Finding the biaxial strain in its plane that gives HfTiS4 (single layer) a target band gap

The goal is a band gap of 0.768 eV, within 0.010 eV, for HfTiS4 (single layer), and the setting we vary is the biaxial strain in its plane. All runs use revTPSS in VASP 6.6.1. The crystal structures used here had been relaxed beforehand with PBE. The settings open to us are 0, +1, +2 and +3 %, and no runs are possible in between.

A first run at 0 % comes out at 0.531 eV. The first run used the setting at the very end of the range, and its result came out too low. That leaves only the settings on one side of it, so the next run used +2 %, which gave 0.699 eV. Drawing a straight line through the last two results puts the target near +2.8 %, so we run at +3 %, the closest setting available, and get 0.768 eV. The result is within the tolerance, which completes the search after three runs.